At which pressure does the density of AlBSbP (P3m1) come to 4.05 g/cm³, within 0.02 g/cm³? This is determined here with PET-MAD-S 1.6 calculations carried out in UPET. Only the settings 0, 3, 6, 9 and 12 GPa are available for the runs.

Starting at 3 GPa, the calculation returns 4.19 g/cm³. So far the value is too high. Since pressure raises the density, the next setting should lie on the side that corrects this, and 0 GPa was chosen. It gave 4.05 g/cm³. With this result the target of 4.05 g/cm³ is met within the tolerance, and the search ends.